This section seeks, among 12 crystals with the rock-salt structure, one whose Fermi velocity is 8.5 ×10⁵ m/s within 0.3 ×10⁵ m/s. Each candidate is calculated in turn with WC in Quantum ESPRESSO 7.5.

For each candidate, the volume per atom is already known from earlier calculations and is given in the following table.

```
candidate	volume per atom (Å³)
GaSb	23.18
TiAs	16.79
GaP	16.57
BeTe	18.86
SnP	21.09
VN	8.51
GaAs	18.78
FeO	9.59
InAs	22.66
YTe	28.22
AlSb	23.15
VSe	17.75
```

Earlier results for crystals with the rock-salt structure show that those with a larger volume per atom mostly have a higher Fermi velocity. This guides the choice among the candidates. For AlSb, the first candidate, the Fermi velocity comes out as 8.9 ×10⁵ m/s. Since the value is too high, a crystal with a smaller volume per atom is chosen next. This is InAs, with 22.66 Å³, and it gives 8.5 ×10⁵ m/s. With this result inside the tolerance, the search among crystals ends after two runs.